Among 11 crystals of space group I4/mmm, the question is which has a Fermi velocity of 15.2 ×10⁵ m/s, within 0.3 ×10⁵ m/s. To answer it, candidates are calculated in turn with WC in Quantum ESPRESSO 7.5. Before these calculations, the structures had been relaxed with another method, PBEsol.

The table below lists each candidate with its mean atomic mass, which is known in advance.

```
candidate  mean atomic mass (u)
Sn                        118.7
Li2Sc                      19.6
GaIn2                      99.8
ScAu2                     146.3
CoAg2                      91.6
ScCu2                      57.3
Cu                         63.5
ScAg2                      86.9
CoCu2                      62.0
Ni                         58.7
AgBi2                     175.3
```

To choose among the candidates, we use what earlier results for crystals of space group I4/mmm show: a higher mean atomic mass mostly comes with a higher Fermi velocity.

The first calculation, for Cu, gives a Fermi velocity of 10.8 ×10⁵ m/s. Because this is too low, we try Sn, which has a higher mean atomic mass (118.7 u), and obtain 15.1 ×10⁵ m/s. This is close enough to 15.2 ×10⁵ m/s, so this crystal is the answer to the search.